The question addressed is at which biaxial strain in the (001) plane the volume per atom of CoPtSi2 (Pmc2_1) reaches 13.441 Å³, within 0.020 Å³. This is answered by PBEsol calculations in VASP 6.6.1. Calculations can be carried out only at the following settings: 0, +0.75, +1.5 and +2.25 %.

A first run was made at 0 %, giving 13.057 Å³. With the value so far being too low, the search is moved towards +1.5 %, because stretching a crystal usually gives it more volume. This run gives 13.301 Å³.

According to a straight line through the last two points, the target lies at about +2.36 %. A run at the nearest setting, +2.25 %, yielded 13.434 Å³. This agrees with the target of 13.441 Å³ within the tolerance. The search is therefore completed, after three runs.